At which biaxial strain in the (001) plane does the volume per atom of NaAu2 (cubic Laves) reach 20.700 Å³, within 0.010 Å³? This was determined by PBE calculations in the unnamed code. Calculations are available only at -1.5, -1, -0.5 and 0 %.

At -0.5 %, the initial calculation yields 20.779 Å³. So far the value is too high. It is known that stretching a crystal usually gives it more volume. The search therefore continues with -1 %, and the result is 20.697 Å³. This value meets the target within the tolerance, and the search is therefore complete.